This section finds the share of N replaced by C giving Zr3HfN4 (I4/mmm) a density of states near the Fermi level of 0.162 states/eV per atom, within 0.008 states/eV per atom, using PBE+rVV10L calculations in VASP. Crystal structures were relaxed with PBE before these calculations. The data set contains runs at 0, 37.5, 50, 75 and 100 % and at no other settings.

Starting value: 0.241 states/eV per atom at 50 %. The result is too high. A second point at 75 % is needed to establish the direction. It gives 0.202 states/eV per atom. Right direction, insufficient step. Next run at 100 %: 0.157 states/eV per atom. This is within the tolerance, and the search ends. The interpolated setting for exactly 0.162 states/eV per atom is about 97.2 %.